The mean nearest-neighbour distance of Ba2ZrTiO6 (P4/mmm) is to reach 2.1959 Å, within 0.0020 Å, by choice of the biaxial strain in the (110) plane. Runs use PBE in VASP 6.6.1. Runs are possible only at the following settings: -2.4, -1.6, -0.8 and 0 %.

First run at 0 %: 2.2059 Å. The value so far is too high. Since stretching a crystal usually moves its atoms apart, the next run uses -0.8 %, which gives 2.1961 Å. This is within the tolerance. The search is complete after two runs.